The target is a volume per atom of 14.57 Å³ for AlN (zinc blende), with a tolerance of 0.20 Å³. The setting varied is the share of Al replaced by Sc. Each run uses PET-OMat-S in UPET. The set of possible settings was limited to 0, 25, 50, 75 and 100 %.

A first calculation at 0 % returns 10.66 Å³. Since the first setting lies at one end of the range, a result that is too low leaves only one side open. The search moves to 25 %. This run gives 11.62 Å³. The last step went the right way but not far enough. The next run is at 50 %, further on. It gives 12.58 Å³. The direction was right, but the step was too small. A run at 75 % goes further and yields 13.60 Å³. By a linear estimate, the target lies at roughly 99 %. The run is made at 100 %, the nearest available setting. It returns 14.67 Å³. The tolerance is met, and the search stops after five runs.